### Finding a crystal with a chosen band gap among crystals that contain lutetium

The aim is to find, among 13 crystals that contain lutetium, one whose band gap comes to 2.665 eV, within 0.100 eV. I ran revPBE in GPAW for one candidate at a time. The structures used here had already been relaxed with PBEsol. The mean atomic mass of each candidate was already known. I list it below.

| candidate | mean atomic mass (u) |
|---|---|
| LuS (NiAs type) | 103.5 |
| LaLuTaAsO8 (Cm) | 58.1 |
| LuTiGe (P4/nmm) | 98.5 |
| LuGa2InO6 (P-3m1) | 52.5 |
| LuCuIN (P3m1) | 94.9 |
| LuNbO2 (R-3m) | 75.0 |
| LuScGa2O6 (P-3m1) | 45.5 |
| Lu2BiP (R-3m) | 147.5 |
| LuCuBiI (P3m1) | 143.6 |
| LuS (wurtzite) | 103.5 |
| LuCuAsI (P3m1) | 110.1 |
| LuCuSbI (P3m1) | 121.8 |
| LuTaO4 (P-4m2) | 70.0 |

In my earlier results for crystals that contain lutetium, those with a higher mean atomic mass mostly have a smaller band gap. I used this to guide the choice, but only within crystals that contain lutetium.

First I calculated LuNbO2 and got 0.000 eV. To bring the value up, I turned to a crystal with a lower mean atomic mass. That was LuScGa2O6, at 45.5 u, which gave 2.706 eV. That matches the target of 2.665 eV within the tolerance, which makes this crystal the one sought. The search took two runs.